# Search of crystals of three elements for a specified value of longitudinal speed of sound

This section describes a search among 12 crystals of three elements for one whose longitudinal speed of sound equals 3.053 km/s, within 0.100 km/s. Each candidate is calculated individually with PBEsol in the unnamed plane-wave code. For all candidates, the volume per atom has already been calculated. The values are collected below.

| candidate | volume per atom (Å³) |
|---|---|
| Ga4As3P (Amm2) | 21.99 |
| YBiO4 (C2/c) | 13.05 |
| HfTiO4 (Pmc2_1) | 18.30 |
| NbRuMo2 (F-43m) | 15.35 |
| CoSnPb (Ima2) | 18.95 |
| NiSiGe (P4/mmm) | 14.12 |
| Sc2AlC2 (I4/mmm) | 13.42 |
| MnInGe (P4/nmm) | 16.85 |
| TiNbMo2 (Heusler) | 15.78 |
| In4Se3S (Pm) | 24.97 |
| Hf2WC3 (I4/mmm) | 11.43 |
| YTaC2 (R-3m) | 12.84 |

Among crystals of three elements, a larger volume per atom has mostly been found together with a lower longitudinal speed of sound in earlier results, and the search is directed accordingly. The search begins with CoSnPb. Its longitudinal speed of sound is calculated to be 3.828 km/s. This is too high, so a crystal with a larger volume per atom is chosen next: Ga4As3P, with a volume per atom of 21.99 Å³. It gives 5.149 km/s. The result for Ga4As3P moved away from the target, contrary to the rule of thumb, which shows that the volume per atom is not the only factor. The search continues. Since the result exceeds the target, the next candidate should have a larger volume per atom. In4Se3S, at 24.97 Å³, is selected and yields 3.097 km/s. The value agrees with the target of 3.053 km/s within the tolerance, so this crystal is the one being looked for.